For ZnO (zinc blende), the question was at which strain along [111] under uniaxial stress its density would equal 5.739 g/cm³, to within 0.005 g/cm³. Runs with PBEsol in Quantum ESPRESSO were made to answer it. The calculations were restricted to the settings -4.5, -3, -1.5 and 0 %, and no other values were accessible.

The first run, at -3 %, gave 5.804 g/cm³. At this stage the result was too high. It is known that stretching a crystal usually lowers its density, so the search moved to 0 %. There the value was 5.736 g/cm³. This was within the tolerance, and the search ended there.